Reaching a target in-plane stress in TiBr4 (C2/c) by varying the biaxial strain in the (001) plane

Goal: an in-plane stress of -0.508 GPa for TiBr4 (C2/c), within 0.070 GPa, by choosing the biaxial strain in the (001) plane. Method: PET-MAD-S 1.6+D3(BJ), run in UPET 0.3.1. Runs are available only at -2.4, -1.2, +1.2 and +2.4 %.

The first run, at +1.2 %, gives 0.244 GPa. At this point the value is too high. A known fact helps here: more stretching needs more tensile stress. It points the search toward -2.4 %. The value for -2.4 % is -0.669 GPa.

One result at -2.4 % and one at +1.2 % enclose the target. The next setting, -1.2 %, lies in between. It yields -0.299 GPa. The target of -0.508 GPa is bracketed by -2.4 % and -1.2 %. There is no setting between these two. Neither result is within the tolerance. We report -2.4 % as closest, with -0.669 GPa. A straight line between the two results hits the target at roughly -1.9 %.